To find the share of Al replaced by Ga for which the band gap of Al2O3 (R-3c) is 8.5 eV (within 0.2 eV), I ran a series of DD-r2SCANH calculations in VASP 6.6.1. The structures used here are those obtained from an earlier relaxation with r2SCAN. Only 0, 25, 50, 75 and 100 % can be used as settings.

I started at 50 %, which gives 7.2 eV. Because the result is too low and a single point gives no direction, the next run was at 0 %. It yields 10.0 eV. Drawing a straight line through the two most recent results puts the target at roughly 27 %. The nearest setting I can use is 25 %. It gives 8.4 eV. The value is within the tolerance, so the search was complete after three runs.